To find the pressure at which AuPdSn8 (C222) had a lattice parameter a of 6.62 Å, within 0.01 Å, a series of PBE calculations was run in GPAW. Only the settings 0, 2, 4 and 8 GPa were available for the runs.

The search began at 4 GPa, which gave 6.47 Å. The result up to this point had been too low. As pressure usually shortens the lattice parameters, 2 GPa lay on the side that should correct this, and it gave 6.54 Å. A linear estimate from the last two runs put the target at about −0.3 GPa, so the next run was made at the nearest available setting, 0 GPa. It gave 6.62 Å. This was within the tolerance, and the search ended there.